For Cu2HgGeS4 (I-42m), find the strain along [110] under uniaxial stress at which the volume per atom comes to 19.84 Å³ within 0.01 Å³. Each run is a calculation with r2SCAN in the unnamed plane-wave code. Results can be obtained for -2.25, -1.5, -0.75 and 0 %, and for no other settings.

Run one is made at 0 % and gives 19.89 Å³.
Here the value is too high. It is known that stretching a crystal usually gives it more volume, so -1.5 % is chosen next. The run gives 19.79 Å³.
The straight line through the last two points meets the target near -0.75 %. Next, then, is -0.75 %, with 19.84 Å³.
That result is close enough to the target of 19.84 Å³, and the search stops after three runs.